Among 14 crystals that contain germanium, I looked for one with a mean nearest-neighbour distance of 2.24 Å to within 0.02 Å. The calculations were done with GFN1-xTB in tblite 0.8.0, one candidate at a time.

We already know the mean atomic mass of all the candidates. They are listed here:

| candidate | structure | mean atomic mass (u) |
|---|---|---|
| Si3Ge8Sn2Pb | Cm | 79.3 |
| Si7GeSn2 | R3m | 50.7 |
| SiGeSn2 | P2/m | 84.5 |
| Ge3Sn | Imm2 | 84.1 |
| Si8GeSnC10 | C222 | 26.8 |
| Si3Ge4Sn | Pm | 61.7 |
| Si6GePb | P3m1 | 56.0 |
| SiGe2Sn | P31m | 73.0 |
| Si14GeSn | P-42m | 36.5 |
| Si4Ge3C | Pm | 42.8 |
| Si3GeSn4 | Cm | 79.0 |
| Si4GePbN8 | Pm | 36.0 |
| SiGe10Sn | Pm | 72.8 |
| Si5Ge4Sn3 | P31m | 65.6 |

For crystals that contain germanium, earlier results suggest that the mean atomic mass and the mean nearest-neighbour distance mostly rise together: a higher mean atomic mass tends to mean a larger mean nearest-neighbour distance. I chose the candidates with this in mind.

I started with Si3Ge4Sn, which gave 2.47 Å.

Too high, so the search moved to a lower mean atomic mass. The next candidate, Si4Ge3C with 42.8 u, gave 2.25 Å.

Since that is close enough to 2.24 Å, this crystal is the one the search was meant to find, and the search ends after two runs.